**Results of the band gap search over crystals with the wurtzite structure**

To find which of 13 crystals with the wurtzite structure reaches a band gap of 1.942 eV (within 0.100 eV), I calculated candidates one after the other using PBEsol in FLEUR MaX-R8.1. The crystal structures were relaxed with HSE06 before these calculations.

For guidance I had the mean atomic mass of all candidates already, as in this table.

| candidate | mean atomic mass (u) |
|---|---|
| GaN | 41.9 |
| BN | 12.4 |
| BP | 20.9 |
| ZnTe | 96.5 |
| BAs | 42.9 |
| CdSe | 95.7 |
| CdTe | 120.0 |
| SiC | 20.0 |
| InP | 72.9 |
| CdS | 72.2 |
| ZnS | 48.7 |
| MgS | 28.2 |
| MnS | 43.5 |

To choose, I relied on what earlier results show for crystals with the wurtzite structure: where the mean atomic mass is higher, the band gap is mostly smaller.

1. First up was ZnTe, with a result of 1.094 eV.
2. With the result too low, CdS came next because of its lower mean atomic mass (72.2 u). It gave 1.019 eV.
3. With CdS, the value went the wrong way despite the rule of thumb. The mean atomic mass evidently isn't the whole story. Since the result was too low, I moved to a crystal with a lower mean atomic mass, ZnS (48.7 u), and got 1.997 eV.

This one fits, and the search ended after three runs.